**Finding a crystal with a given band gap among crystals that contain phosphorus**

We searched 14 crystals that contain phosphorus for one with a band gap of 2.495 eV, within 0.100 eV. Each candidate was calculated in turn with LDA in GPAW 26.7.0. All structures were first relaxed with PBEsol. For each candidate, the table gives the known mean atomic mass.

| candidate | structure | mean atomic mass (u) |
|---|---|---|
| Ba2Fe4P3Br3 | Amm2 | 69 |
| Co2PBr | P-6m2 | 57 |
| B2PN | P-4m2 | 17 |
| InPO4 | Cmcm | 35 |
| In2AsP | F-43m | 84 |
| P2Se5 | Fdd2 | 65 |
| Ca3AsPO8 | R3m | 27 |
| Ga3AsP2 | Cm | 58 |
| GaIn2P3 | P3m1 | 65 |
| Al2Ga2AsP3 | Amm2 | 45 |
| TaNbP2 | C2 | 84 |
| Al2AsP | Pmc2_1 | 40 |
| GaInSbP | P3m1 | 84 |
| Ag5PS4Cl2 | Amm2 | 64 |

We guided the choice by a trend seen in earlier results for crystals that contain phosphorus. Those with a higher mean atomic mass mostly show a smaller band gap. For Al2Ga2AsP3, the first candidate, the band gap is 1.280 eV. The value is too low. The next candidate, Ca3AsPO8, has a lower mean atomic mass of 27 u and gives 4.371 eV. A straight line through the last two results points to a mean atomic mass near 38 u. The nearest candidate left is Al2AsP (40 u), and it gives 1.546 eV. A straight line through the last two results puts the target at a mean atomic mass of about 36 u. Of the remaining candidates, InPO4 comes nearest (35 u). It gives 2.456 eV. This is the crystal that was sought.